### Finding the right thickness of a film with (110) faces for a target minimum direct gap in GaAs (zinc blende)

At which thickness of a film with (110) faces does the minimum direct gap of GaAs (zinc blende) come to 1.51 eV, within 0.05 eV? I tried to answer this with r2SCAN calculations in GPAW 26.7.0. The atomic positions and cells had been relaxed with PBE before I ran these calculations. I could only run the calculations at 4.1, 8.2, 12.2 and 16.3 Å, so the answer has to come from those settings.

At 4.1 Å, the result is 2.08 eV. At the edge of the available range, the first setting gives a value above the target. The search is thus restricted to one side. Setting 12.2 Å is tried next and yields 1.27 eV. Since 4.1 Å and 12.2 Å bracket the target, the next run is at 8.2 Å, in between. It gives 1.54 eV. That result lies within the tolerance, so three runs were all it took.

For completeness, here are all the runs described above, in the order I made them.

| thickness (Å) | minimum direct gap (eV) |
|---|---|
| 4.1 | 2.08 |
| 12.2 | 1.27 |
| 8.2 | 1.54 |